The task is to find out at which biaxial strain in the (001) plane the maximum zone-centre phonon frequency without LO shift of ZrAlCN (P4/mmm) equals 617.2 cm⁻¹, within 1.0 cm⁻¹, using calculations with PBEsol in VASP. One practical point before we go on: calculations can be done only at -1.5, -0.75, 0, +0.75 and +1.5 %.

We start at 0 % and get 610.3 cm⁻¹. We are below the target, and one run is not enough to know the direction. So the next run is at −0.75 %, and it gives 603.1 cm⁻¹.

With a straight line through the two latest results, we expect the target near +0.72 %. The nearest setting we have is +0.75 %, and there we get 617.0 cm⁻¹. Good, that lies within the tolerance of the target value. The search ends here.